## The biaxial strain in the (0001) plane that gives BeO (wurtzite) a chosen density

This entry finds the biaxial strain in the (0001) plane at which the density of BeO (wurtzite) reaches 2.92 g/cm³, within 0.01 g/cm³. Calculations with PBE in Quantum ESPRESSO supply each value. Runs are possible at 0, +1.2, +2.4 and +3.6 % only.

The initial setting is 0 %, and the result is 2.98 g/cm³. The value so far is too high. Since stretching a crystal usually lowers its density, the search moves to +2.4 %, which gives 2.87 g/cm³.

The last two runs, joined by a straight line, point to about +1.3 %. The search takes +1.2 %, the nearest available, and obtains 2.92 g/cm³. This result is close enough to 2.92 g/cm³, and the search ends after three runs.